Goal: a uniaxial stress of 0.9 GPa (tolerance 0.2 GPa) for Ba2MnNiO6 (P4/mmm), by adjusting the strain along [110] under uniaxial stress. Method: PBE in GPAW. Calculations can be carried out at -1, -0.5, +0.5 and +1 % and at no other setting.

I began with a run at +1 %, which gave 1.8 GPa. So far the result is too high. It is known that more stretching needs more tensile stress. On that basis I continued with +0.5 %, which gave 0.9 GPa. The result lies within the tolerance of the target, so no further runs are needed.